So, for YScInN3 (Imm2), we're looking for the strain along [001] under uniaxial stress where the band gap comes out at 1.102 eV, within 0.003 eV. Each run is a PBEsol calculation in CP2K. The runs available to us cover -1.5, -0.75, 0, +0.75 and +1.5 %, and nothing in between.

Starting with 0 %, the result is 1.095 eV. That's too low, and from one run we can't tell which way to move, so the next run is at -0.75 %. It gives 1.103 eV. Close enough to 1.102 eV, and the search ends after two runs. If we interpolate between the runs, we'd hit exactly 1.102 eV at roughly -0.656 %.